This search varies the biaxial strain in the (010) plane for Pd3Pt2IrGe3 (Pm). The target is a density of 13.714 g/cm³, give or take 0.008 g/cm³. The calculations use PBEsol in VASP. Calculations can be done for -3, -1.5, 0, +1.5 and +3 % and for no other setting.

The first run, at +1.5 %, gives 13.691 g/cm³.

The value so far is too low. We know that stretching a crystal usually lowers its density. This points to -1.5 % as the next setting. It gives 13.824 g/cm³.

Between -1.5 % and +1.5 %, the value must pass the target. A run at 0 % gives 13.733 g/cm³.

The target of 13.714 g/cm³ lies between the results for 0 % and +1.5 %. Neither result is within the tolerance. The closer one is 0 %, with 13.733 g/cm³. A straight line between the two results reaches the target at about +0.7 %.